Task: among 8 crystals of space group Pmm2 that contain nitrogen, identify one whose Fermi velocity is 3.6 ×10⁵ m/s to within 0.1 ×10⁵ m/s. The Fermi velocity is obtained with PBE calculations in the unnamed plane-wave code, one crystal at a time.

We begin with the mean nearest-neighbour distance of each candidate, known from earlier calculations.

| candidate | mean nearest-neighbour distance (Å) |
|---|---|
| VMoN2 | 2.11 |
| NbVCN | 2.16 |
| AlGaSbN | 2.15 |
| ZrVN2 | 2.16 |
| AlGaAsN | 2.11 |
| ZrNbCN | 2.26 |
| Nb2CN | 2.24 |
| TaNbCN | 2.25 |

Among crystals of space group Pmm2 that contain nitrogen, a larger mean nearest-neighbour distance has mostly gone with a lower Fermi velocity in earlier results, and we use this to choose. First, AlGaSbN: 7.3 ×10⁵ m/s. The result is too high, so a crystal with a larger mean nearest-neighbour distance comes next: ZrNbCN, with a mean nearest-neighbour distance of 2.26 Å. It gives 3.0 ×10⁵ m/s. The linear estimate for the mean nearest-neighbour distance is about 2.24 Å. The nearest candidate left is Nb2CN (2.24 Å), giving 3.6 ×10⁵ m/s. That matches the target within the tolerance, and the search is complete after three runs.